### Searching crystals of space group P4mm that contain germanium for a wanted degree of spin polarisation near the Fermi level

From 9 crystals of space group P4mm that contain germanium, find one with a degree of spin polarisation near the Fermi level of 23.9 %, to within 1.0 %. Candidates are calculated singly with PBEsol in VASP 6.6.1.

Each candidate's mean atomic mass is listed here:

| candidate | mean atomic mass (u) |
|---|---|
| Ni2Ru2SiGe | 70.0 |
| PtRuSiGe | 99.2 |
| NiIrRuGe | 106.2 |
| CoIr3Si2Ge2 | 104.6 |
| FeCo3Ni3Ge | 60.2 |
| Mn3GaCo3Ge | 60.5 |
| Zn3FeNi3Ge | 62.6 |
| FeNi3Ir3Ge | 110.2 |
| V2Mn2SiGe | 52.1 |

Since earlier results for crystals of space group P4mm that contain germanium mostly pair a higher mean atomic mass with a lower degree of spin polarisation near the Fermi level, this trend directs the search. The first candidate is NiIrRuGe, with a degree of spin polarisation near the Fermi level of 14.3 %. The result lies below the target, so CoIr3Si2Ge2, whose mean atomic mass is lower at 104.6 u, is tried. It gives 24.1 %. This is the crystal that was looked for, so the search ends here.